To find the biaxial strain in the plane normal to [001] at which W2C (P-3m1) has a pressure of 0.9 GPa (within 0.2 GPa), I ran a series of PBE+D3(BJ) calculations in the unnamed code. Calculations can only be run at the following settings: -1.35, -0.53, -0.34 and +2.11 %.

At -1.35 %, the calculation gives 3.8 GPa. At this point the result is too high. It is known that stretching a crystal lowers the pressure in it, so the search moves to -0.34 %. This gives 1.0 GPa. This meets the target within the tolerance. The search is complete after two runs.